The aim is to find the thickness of a film with (100) faces at which Al2SbAs (P-4m2) has a band gap of 0.53 eV, within 0.02 eV. Each run is a PBE calculation in GPAW. No settings other than 6.4, 10.6, 14.8 and 19.1 Å can be run.

Run 1, at 6.4 Å: 0.00 eV.

The value from the first run, taken at a range limit, is under the target. The search continues on the one open side with 10.6 Å, which gives 0.49 eV.

The change was in the right direction but too small. A run further on, at 14.8 Å, yields 0.54 eV.

That meets the target of 0.53 eV. Search complete.